I wanted to find out which of 12 crystals of space group P31m had a longitudinal speed of sound of 5.6 km/s, within 0.1 km/s. The candidates were calculated one at a time with PET-OMat-S in UPET. The following table gives the volume per atom of the candidates, which had been calculated earlier.

| candidate | volume per atom (Å³) |
|---|---|
| GaIn5N6 | 15.28 |
| AlGa2In3As6 | 26.65 |
| AlGa2In3P6 | 23.60 |
| Zn6Se5S | 23.04 |
| AlGa2In3Sb6 | 33.34 |
| Sc2AlIn3N6 | 14.54 |
| AlGa2In3N6 | 13.69 |
| Si6GeSn5 | 26.82 |
| Ga6Sb3As2P | 26.38 |
| Zn3Si2GeC3S3 | 14.68 |
| TaNb2Cr3N6 | 12.02 |
| Cd12TeSe2S9 | 27.53 |

Since earlier results for crystals of space group P31m mostly paired a larger volume per atom with a lower longitudinal speed of sound, this was used to decide which candidate to try. First, Sc2AlIn3N6 was calculated, giving a longitudinal speed of sound of 6.4 km/s. The value was too high. The next candidate therefore had a larger volume per atom: AlGa2In3P6, with 23.60 Å³, which gave 5.3 km/s. A linear estimate based on the last two results gave a volume per atom of about 21.13 Å³. The closest remaining candidate, Zn6Se5S at 23.04 Å³, gave 4.4 km/s. The result for Zn6Se5S did not follow the rule of thumb and moved away from the target. Other factors besides the volume per atom must have played a part, and the search went on. Because the result was too low, the search turned to a smaller volume per atom. GaIn5N6, with a volume per atom of 15.28 Å³, gave 5.6 km/s. This was the crystal that was being looked for, so the search ended.